### Zn (hcp): the biaxial strain in the (0001) plane needed for a wanted mean nearest-neighbour distance

I search for the biaxial strain in the (0001) plane that brings the mean nearest-neighbour distance of Zn (hcp) to 2.71 Å ± 0.01 Å, calculating with r2SCAN in the unnamed plane-wave code. Runs are available at -2.4, -1.2, 0, +1.2 and +2.4 % and at no other settings.

My first run is at 0 %. It gives 2.64 Å. The value so far is too low. Since stretching a crystal usually moves its atoms apart, I moved to +1.2 %, which gives 2.68 Å.

Drawing a straight line through the last two results puts the target near +2.1 %. At +2.4 %, the nearest setting, I obtain 2.71 Å. It matches the target of 2.71 Å within the tolerance. Search complete.